Among 9 crystals of space group I-42d, the aim is to find one with a band gap of 0.745 eV, within 0.050 eV, by calculating the band gap with SG4 in VASP 6.6.1 for one candidate after another. Earlier calculations provide the formation energy for every candidate, as collected in the following table.

| candidate | formation energy (eV/atom) |
|---|---|
| MgGeBi2 | 0.155 |
| ScCuSe2 | -0.893 |
| MgGeSb2 | 0.016 |
| MgGeAs2 | -0.185 |
| MgGeN2 | -0.608 |
| CdPbAs2 | 0.126 |
| InCuSe2 | -0.377 |
| CdPbP2 | 0.171 |
| MgGeP2 | -0.254 |

The choice is guided by earlier results for crystals of space group I-42d: in these, a higher formation energy mostly comes with a smaller band gap.

1. To begin with, MgGeP2 is calculated and yields 1.193 eV.
2. Next, because the value is too high, comes MgGeSb2, whose formation energy of 0.016 eV/atom is higher. Its result is 0.331 eV.
3. Linear estimation from the last two results suggests a formation energy of about -0.114 eV/atom. Nearest among those left is MgGeAs2, with -0.185 eV/atom, which gives 0.711 eV.

Since this is within the tolerance of the target value, this crystal is the one that was looked for, found after three runs.